**Fermi velocity among crystals that contain sulfur**

Our aim was to find a candidate among 14 crystals that contain sulfur with a Fermi velocity within 0.20 ×10⁵ m/s of 6.09 ×10⁵ m/s. The calculations were done one crystal at a time in Quantum ESPRESSO with PBEsol.

We start from the mean nearest-neighbour distances of the candidates, which were calculated before:

```
candidate         mean nearest-neighbour distance (Å)
Hg2SeS (P4/mmm)                                 2.785
MnHgSeS (R3m)                                   2.567
MnZnSeS (R3m)                                   2.562
TaNbCS (Imm2)                                   2.317
ZrSnS2 (R-3m)                                   2.724
ScS (rock salt)                                 2.572
TiMoSeS (P3m1)                                  2.456
RbIrS2 (R-3m)                                   2.560
NbSF2 (P4/mmm)                                  2.105
Ag2SeS (R-3m)                                   2.622
Zn2TeS (P4/mmm)                                 2.693
ZnPbSeS (P4/mmm)                                2.789
CuSbS2 (P3m1)                                   2.337
Mn2SeS (P3m1)                                   2.429
```

Earlier results for crystals that contain sulfur show that those with a larger mean nearest-neighbour distance mostly have a higher Fermi velocity. We used this to guide which candidate to try.

We started with ZnPbSeS, which gives 7.23 ×10⁵ m/s. This is higher than we want, so we went to Zn2TeS, whose mean nearest-neighbour distance of 2.693 Å is smaller. We get 5.62 ×10⁵ m/s. Drawing a straight line through the two latest results, we expect the target near a mean nearest-neighbour distance of 2.721 Å. The closest remaining candidate is ZrSnS2 at 2.724 Å, which gives 5.48 ×10⁵ m/s. For ZrSnS2, the result moved away from the target, against the rule of thumb, so the mean nearest-neighbour distance is not all that counts. We carried on with the search. We are below the target, which points to a larger mean nearest-neighbour distance. The next candidate is Hg2SeS, with a mean nearest-neighbour distance of 2.785 Å, and it gives 6.22 ×10⁵ m/s. Since this is within the tolerance of the target, we can stop here.